Target: a minimum direct gap of 3.23 eV for Si3Ge3N8 (R3), within 0.02 eV. The biaxial strain in the (0001) plane is varied. Runs use PBEsol+D3 in SIESTA. Before these calculations, all structures had been relaxed with PBE. Runs are available only at -3.6, -2.4, -1.2 and 0 %.

Run 1 at 0 % gives 2.93 eV. The first run used the setting at the end of the range, and its value was too low. Only settings on one side remain. The next run uses −1.2 % and gives 3.12 eV.

By a straight line through the last two results, the target lies near −1.9 %. So the next run is at −2.4 %. It gives 3.22 eV. This is within the tolerance. The search ends.

All runs are listed below in the order in which they were made.

| strain (%) | minimum direct gap (eV) |
|---|---|
| 0 | 2.93 |
| −1.2 | 3.12 |
| −2.4 | 3.22 |